Goal: among 15 films that contain sulfur, find one with an electron affinity of 3.28 eV within 0.07 eV. Each candidate is calculated in turn with HSE06@PBE using GPAW. All crystal structures had been relaxed with PBEsol before these calculations.

Known values of the band gap, from earlier calculations, for each candidate:

```
candidate          crystal structure                    film  band gap (eV)
ZnS(110)                 zinc blende                  15.1 Å          3.547
InBiS3(010)                   P2_1/m                   5.8 Å          1.959
Mg3Se2S(100)                   I-4m2                   8.3 Å          3.821
Li2S(111)               antifluorite                   6.6 Å          4.348
Zn2CdSeS2(100)                  Imm2                   7.9 Å          2.904
ZnHgS2(11-20)                   P3m1                   3.9 Å          3.241
ZnGaPS(11-20)                    R3m                   3.8 Å          3.440
Ge2TeS(11-20)                    R3m                  10.0 Å          0.945
MgZn2HgS4(11-20)                P3m1                   7.8 Å          2.982
Ga2SeS(100)                   Pmn2_1                   7.5 Å          2.073
BaZrS3(11-20)                   P3m1                   4.5 Å          3.821
Mg2SeS(11-20)                   R-3m                   7.5 Å          2.478
LiYS2(11-20)                    R-3m                   5.8 Å          2.438
Zn2Cd2S3O(11-20)                   –   8 Å, O at the surface          2.963
Li2In2SeS3(11-20)                  –  8 Å, Se at the surface          3.331
```

The choice is guided by earlier results for films that contain sulfur: where the band gap is larger, the electron affinity is mostly smaller.

1. A first calculation, for Zn2CdSeS2(100), returns 3.63 eV.
2. Above target, so the search moves to a larger band gap: ZnHgS2(11-20) at 3.241 eV gives 3.56 eV.
3. Since the result exceeds the target, ZnS(110) follows, with a larger band gap of 3.547 eV, and yields 3.32 eV.

The search ends here, after three runs: this crystal meets the target, 3.28 eV.